Finding the strain along [110] under uniaxial stress that gives ZrHfN2F2 (P-4m2) a chosen minimum direct gap

For ZrHfN2F2 (P-4m2), the aim is a minimum direct gap of 5.909 eV, within 0.020 eV. The strain along [110] under uniaxial stress is varied, and each setting is calculated with GLLB-SC in GPAW 26.7.0. The geometries used here come from an earlier relaxation with PBEsol. No settings other than 0, +1, +2 and +3 % can be run.

At 0 %, the first calculation gives 6.302 eV. The opening run, at an outermost setting, returned a value above the target. All remaining candidates lie on one side of it. The search continues with +1 %, which gives 6.205 eV. The right direction is now known, but more is needed. The next run at +2 % gives 6.050 eV. Fitting a straight line through the last two runs suggests about +2.9 %. At +3 %, the nearest available setting, the value is 5.899 eV. This result is within the tolerance. No further run is needed.